Among 11 crystals of space group F-43m, one with a band gap within 0.10 eV of 1.68 eV is sought. Calculations with WC in GPAW 26.7.0 are run for one candidate at a time. These calculations start from structures that had already been relaxed with r2SCAN. For each candidate, the table gives the mean atomic mass, which is known beforehand.

```
candidate	mean atomic mass (u)
BaNaTiNbO6	40
Ta4InTe4Se4	128
KBaTiNbO6	41
SrCaZrHfO6	49
K2GaBO4	28
Li2AgBi	83
CaZrHfPbO6	61
LiCdPtSn	108
TiAlCoRu	59
Ta4GaTe4Se4	125
NaSrHfNbO6	48
```

Earlier results for crystals of space group F-43m show that those with a higher mean atomic mass mostly have a smaller band gap. This guides the choice of candidates.

Starting with Ta4InTe4Se4, the calculation gives 0.00 eV. With the result too low, Li2AgBi follows, having a lower mean atomic mass of 83 u. It gives 0.00 eV. That is too low, so a crystal with a lower mean atomic mass comes next: KBaTiNbO6, with 41 u. It gives 1.60 eV. This is the crystal that was looked for, so the search ends here.